# Searching among crystals with the wurtzite structure for a target band gap

Calculations with WC in FLEUR MaX-R8.1 are used to identify which of 12 crystals with the wurtzite structure has a band gap of 0.93 eV, to within 0.20 eV. They are done one candidate at a time. The crystal structures had been relaxed with PBEsol before these calculations.

Each candidate's mean atomic mass is available beforehand and is shown in the table.

```
candidate,mean atomic mass (u)
InP,72.90
InSb,118.29
SiC,20.05
HgSe,139.78
LiI,66.92
SiGe,50.36
LiBr,43.42
InN,64.41
HgS,116.33
AgCl,71.66
BP,20.89
InAs,94.87
```

The choice is guided by earlier results for crystals with the wurtzite structure, which show that those with a higher mean atomic mass mostly have a smaller band gap.

The first candidate is InSb, and its band gap comes out as 0.00 eV. The result falls short of the target. The next candidate therefore has a lower mean atomic mass: InAs (94.87 u), which gives 0.00 eV. This is too low, so a crystal with a lower mean atomic mass is chosen next: AgCl, with a mean atomic mass of 71.66 u. It gives 1.06 eV. Since this is within the tolerance, this crystal is the one that was looked for.